We ask at which biaxial strain in its plane the band gap of WTeSe (single layer) reaches 0.93 eV, within 0.02 eV, and answer this with PBE calculations in Quantum ESPRESSO 7.5. Runs are available at 0, +1, +2 and +3 % and at no other settings.

At 0 %, the starting point, the result is 1.35 eV.

Because the first run was already at a limit of the range and came out too high, the remaining choices all fall on one side. +2 % was next in line and produced 1.12 eV.

The linear estimate based on the last two runs is about +3.7 %. Running at +3 %, the nearest setting on offer, gives 0.94 eV.

That result lies within the tolerance, and no further runs were needed. The search took three runs in total.